## Searching crystals that contain manganese for a wanted formation energy

Which of 15 crystals that contain manganese has a formation energy of -0.61 eV/atom, within 0.10 eV/atom? We calculate the formation energy with PBEsol in Quantum ESPRESSO, one candidate at a time.

We already know the mean atomic mass of all candidates, as the following table shows.

```
candidate            mean atomic mass (u)
MnFe2Pt (P-6m2)                      90.4
Na2TaMn3O8 (R-3m)                    37.1
Cs4MnAs2Cl12 (R-3m)                  61.1
TiVMnRu (P4mm)                       63.7
Mn3Ge (Cu3Au type)                   59.4
Mn2PF (R-3m)                         40.0
CaMnO3 (Pnma)                        28.6
MnNi3Pt2 (P4/mmm)                   103.5
MnCoP (P-62m)                        48.3
Mn2AlW (Heusler)                     80.2
ZrHf3Mn8 (P3m1)                      88.8
VMnBe (Ama2)                         38.3
Ta2MnCrW2 (C2/m)                    139.4
MnFeNi3Pt3 (P-4m2)                  109.0
Ba2MnWO6 (Fm-3m)                     60.9
```

Earlier results show that, for crystals that contain manganese, the formation energy is mostly higher where the mean atomic mass is higher. This is the rule we use to pick candidates. The search opens with ZrHf3Mn8, whose calculated formation energy is -0.29 eV/atom. The result is above the target. We therefore move to a lower mean atomic mass and try Mn2AlW (80.2 u), which gives -0.23 eV/atom. Here the rule of thumb did not hold, since Mn2AlW moved the result away from the target. The mean atomic mass is only part of the picture, and the search continues. We are too high, which points to a crystal with a lower mean atomic mass. With 63.7 u, TiVMnRu fits, and it gives -0.45 eV/atom. A linear estimate from the last two results suggests a mean atomic mass of roughly 51.7 u. MnCoP, with 48.3 u, is the nearest candidate left, and its result is -0.67 eV/atom. That does it: MnCoP gives -0.67 eV/atom, close enough to -0.61 eV/atom, and we needed four runs.